**Finding the strain along [010] under uniaxial stress at which Zr3HfN4 (C2/m) reaches a target volume per atom**

The task is to find the strain along [010] under uniaxial stress at which Zr3HfN4 (C2/m) has a volume per atom of 12.17 Å³, to within 0.01 Å³. Each run uses SevenNet-0 in SevenNet. Runs can only be done at 0, +0.8, +1.6 and +2.4 %. Nothing in between is available.

At +1.6 %, the first calculation yields 12.21 Å³. We know that stretching a crystal usually gives it more volume. With the value so far too high, the next setting to try is 0 %. It gives 12.15 Å³. The linear estimate from the last two runs puts the target near +0.53 %. We run at +0.8 %, the closest setting, and obtain 12.18 Å³. That is close enough to the target of 12.17 Å³, so the search stops here after three runs.